Matching a target in-plane stress in Mn2Ir2SiSn (Pmn2_1) by varying the biaxial strain in the (001) plane

The biaxial strain in the (001) plane is sought at which the in-plane stress of Mn2Ir2SiSn (Pmn2_1) reaches 0.8 GPa, within 0.2 GPa. This is answered by calculations with PET-OMat-S in UPET 0.3.1. Available settings: -2, -1, +1 and +2 %. No other settings can be run.

At -1 %, a first value of -0.9 GPa is obtained.

The present value is too low. The side to search is set by a known relation: more stretching needs more tensile stress. Accordingly +2 % is used. It yields 1.3 GPa.

The last two runs are joined by a straight line. It meets the target at about +1.3 %. At +1 %, the nearest setting, 0.7 GPa is found.

The target of 0.8 GPa is therefore reached within the tolerance. The search stops here.

A summary of every run is given in the following table, in the order of calculation.

| strain (%) | in-plane stress (GPa) |
|---|---|
| -1 | -0.9 |
| 2 | 1.3 |
| 1 | 0.7 |